Calculations with GLLB-SC in GPAW are used to find a suitable strain along [100] under uniaxial stress for YBiTeO2 (I4mm). The target is a band gap of 1.88 eV. The tolerance is 0.02 eV. The structures used here come from a prior relaxation with PBE+D3(BJ). Calculations are restricted to the settings 0, +0.8, +1.6 and +2.4 %.

At +2.4 %, the first run gives 1.67 eV. With +0.8 %, the second run gives 1.89 eV. It is chosen because the first run, made at the end of the range, gave a value that is too low. Only one side of the range was left to search.

The result matches the target of 1.88 eV within the tolerance. No further runs are needed. From the runs, the setting for exactly 1.88 eV is estimated at about +0.873 % by interpolation.